At what pressure does TiSnSeO2 (Pmm2) reach a volume per atom of 15.315 Å³, within 0.200 Å³? To find out, I run calculations with PBEsol in GPAW. The calculations can be set up at 0, 5, 10, 15 and 20 GPa, and at no other settings.

The run at 0 GPa comes out at 17.164 Å³. The value so far is too high. Since pressure lowers the volume per atom, the next run moves to 10 GPa, which gives 14.620 Å³. From the last two runs, a linear estimate gives 7.3 GPa. The closest setting available is 5 GPa, and it gives 15.353 Å³. This lies within the tolerance of the target, so the search ends here.